## Finding the biaxial strain in the (001) plane at which SiC (Cm) reaches a target mean nearest-neighbour distance

To find the biaxial strain in the (001) plane that gives SiC (Cm) a mean nearest-neighbour distance of 1.7670 Å (within 0.0020 Å), I ran a series of PBE calculations in VASP. Of all the settings one might want, only 0, +1, +2 and +3 % can actually be computed.

At 0 % the result is 1.7521 Å. Here it helps to recall that stretching a crystal usually moves its atoms apart. The value is currently too low, so the next run uses +1 % and gives 1.7611 Å.

From a straight line through the two most recent results, the target should be at about +1.7 %. The run at +2 %, as close as possible to that, gives 1.7705 Å. The search ends without a match. Settings +1 % and +2 % are neighbours, and their results bracket 1.7670 Å, yet both fall outside the tolerance. Of the two, +2 % comes closest at 1.7705 Å. Interpolating linearly between them puts the target at roughly +1.6 %.

To keep track, this table collects each run mentioned above in chronological order.

| strain (%) | mean nearest-neighbour distance (Å) |
|---|---|
| 0 | 1.7521 |
| 1 | 1.7611 |
| 2 | 1.7705 |